### Finding the right pressure for a chosen density in MgHgTe2 (I-42d)

The goal is a density of 6.005 g/cm³ for MgHgTe2 (I-42d), give or take 0.020 g/cm³. The question is what pressure gets there. We use PET-OMAD-S calculations in UPET 0.3.1 to find out. Runs were possible at a fixed set of settings only. These were 0, 1, 2 and 3 GPa.

At 0 GPa, the calculation gives 5.870 g/cm³.
It is known that pressure raises the density. With the value too low, the search turns to 2 GPa. The result there is 6.152 g/cm³.
A linear estimate from the last two results points to about 1.0 GPa. We run the closest setting, 1 GPa, and get 6.012 g/cm³.
That meets the target of 6.005 g/cm³, so the search is over.